### Setting the density of SiGe (zinc blende) with the share of Si replaced by Sn: a worked example

We want the density of SiGe (zinc blende) to equal 4.896 g/cm³, within 0.080 g/cm³. The setting we vary is the share of Si replaced by Sn. Each run is an HSE06 calculation in the unnamed code. Keep in mind that only a few settings are available. They are 0, 25, 50, 75 and 100 %.

First we try 100 %. We obtain 5.521 g/cm³. The first run sat at one end of the range of settings, and its result came out too high. That leaves settings on one side only. The next run, at 75 %, gives 5.245 g/cm³. A linear estimate from the last two runs points to about 43 %. We cannot use that exact value. The closest setting is 50 %, and it gives 4.888 g/cm³. This is within the tolerance. So the search stops here.

Every run we made so far appears in the table below. The runs are listed from first to last.

| share replaced (%) | density (g/cm³) |
|---|---|
| 100 | 5.521 |
| 75 | 5.245 |
| 50 | 4.888 |